The question here is which of 10 crystals that contain arsenic has an effective hole mass of 0.308 mₑ, within 0.008 mₑ. We calculate the effective hole mass for one candidate at a time with mBJ in VASP. The crystal structures had been relaxed with r2SCAN before these calculations. Earlier calculations give the band gap for each candidate:

| candidate | structure | band gap (eV) |
|---|---|---|
| In3AsP2 | Pmm2 | 1.141 |
| MgSiAs2 | I-42d | 1.898 |
| Ga2BSbAs2 | P3m1 | 1.321 |
| Al6Sb3As2P | Pm | 1.347 |
| BeCdGe2As4 | I-4 | 0.937 |
| Al12SbAs2P9 | Cm | 1.632 |
| GaIn5As6 | P31m | 0.665 |
| InAsS4 | I-4 | 2.861 |
| Al4As3P | R3m | 2.121 |
| Al6Sb2As3P | Pm | 1.405 |

In earlier results for crystals that contain arsenic, the crystals with a larger effective hole mass were mostly the ones with a larger band gap, so we use the band gap to guide the search.

The first candidate is Al4As3P, and its effective hole mass comes out as 0.350 mₑ. To bring the value down, we choose a crystal with a smaller band gap, namely MgSiAs2 (1.898 eV). The result is 0.314 mₑ. This crystal meets the target of 0.308 mₑ within the tolerance, and the search ends.